# Target product of resistivity and mean free path for AlRu (CsCl type): a scan over share of Al replaced by Si

The aim is to find the share of Al replaced by Si at which the product of resistivity and mean free path of AlRu (CsCl type) reaches 16.612 ×10⁻¹⁶ Ω m², within 0.600 ×10⁻¹⁶ Ω m². Calculations with PBEsol in VASP 6.6.1 answer this. Calculations could be carried out at 0, 33.3, 66.7 and 100 % and at no other settings.

The first run, at 33.3 %, gives 8.361 ×10⁻¹⁶ Ω m². The target is higher than this. A second point at 100 % is taken to find the direction. It returns 16.895 ×10⁻¹⁶ Ω m². This value meets the target of 16.612 ×10⁻¹⁶ Ω m² within the tolerance. The search is complete. The exact target of 16.612 ×10⁻¹⁶ Ω m² would lie at roughly 97.8 %, by interpolation between the runs.